### Matching a wanted effective hole mass within crystals of four elements

Which of these 11 crystals of four elements has an effective hole mass of 0.6 mₑ, within 0.1 mₑ? The effective hole mass is calculated for one candidate at a time with SCAN in VASP. The geometries used here had been relaxed with PBEsol first.

We have the band gap for all candidates from earlier calculations. They are listed here.

| candidate | band gap (eV) |
|---|---|
| GaInSeS (Pmn2_1) | 1.23 |
| BaCa2Sn3O9 (P4/mmm) | 2.04 |
| Zn3Cd2SeS4 (R3m) | 1.26 |
| YSc2AlN4 (P1) | 0.81 |
| Zn3GaBN4 (Cc) | 0.89 |
| Al5Sb2As2P (Cm) | 1.07 |
| VPb2AsO6 (Amm2) | 1.33 |
| ScAl2In3N6 (Cm) | 1.57 |
| ScAlGa2N4 (P-42m) | 2.95 |
| MgCdGe2O6 (R3) | 3.07 |
| BaTiCO (P3m1) | 1.48 |

We can use a trend seen before in crystals of four elements: a larger band gap mostly comes with a larger effective hole mass. It points to the next candidate.

We start with BaCa2Sn3O9 and get 1.4 mₑ. That is too high, so next is a crystal with a smaller band gap. This is Al5Sb2As2P, at 1.07 eV, and it gives 0.3 mₑ. Drawing a straight line through the last two results, the target should lie near a band gap of 1.33 eV. The closest remaining candidate is VPb2AsO6 (1.33 eV), which gave 0.6 mₑ. This is the crystal we were looking for, so the search stops here.